Which of 11 crystals of space group P4/mmm has a formation energy of −0.507 eV/atom, within 0.100 eV/atom? The formation energy is calculated for one candidate at a time with LDA in SIESTA.

The following values of mean nearest-neighbour distance come from earlier calculations on the candidates.

```
candidate,mean nearest-neighbour distance (Å)
HfTaGe2,2.617
AgPb,3.058
TiNbSi2,2.518
CaHfAl2O6,1.942
RbNaPb2F6,2.457
TaAlCo2,2.473
HfTaSi2,2.572
HfAl2PbO6,1.963
TaNbSi2,2.533
HfTaC2,2.241
ZrHfN2,2.250
```

For crystals of space group P4/mmm, earlier results suggest that the formation energy is mostly higher where the mean nearest-neighbour distance is larger. The choice of candidates follows this trend. The calculation for TaNbSi2, the first candidate, gives −0.180 eV/atom. Too high, so RbNaPb2F6 is tried next, with a smaller mean nearest-neighbour distance of 2.457 Å. Its result is −2.530 eV/atom. Joining the last two results with a straight line points to a mean nearest-neighbour distance of roughly 2.522 Å. Of those left, TiNbSi2, at 2.518 Å, is nearest. It gives −0.400 eV/atom. That is too high, so a crystal with a smaller mean nearest-neighbour distance comes next: TaAlCo2, whose mean nearest-neighbour distance is 2.473 Å. It gives −0.477 eV/atom. Since the value is within the tolerance, this crystal is the answer, and no further crystals need to be checked.